We ask at which share of Te replaced by S the mean nearest-neighbour distance of BeTe (zinc blende) reaches 2.273 Å, within 0.020 Å, and answer this with calculations using PBEsol in Quantum ESPRESSO 7.5. We restrict the runs to 0, 25, 50, 75 and 100 %, and no intermediate settings are computed.

Starting at 75 %, we find 2.161 Å. This is too low, and a single run does not show which way to go, so a second run follows at 100 %. It gives 2.094 Å.

From the last two runs, a linear estimate gives about 33 %. The nearest setting we can use is 25 %, which yields 2.262 Å. This meets the target of 2.273 Å within the tolerance, so no further runs are needed.

All of these runs appear in the following table, in the order in which they were carried out.

```
share replaced (%)  mean nearest-neighbour distance (Å)
75                                                2.161
100                                               2.094
25                                                2.262
```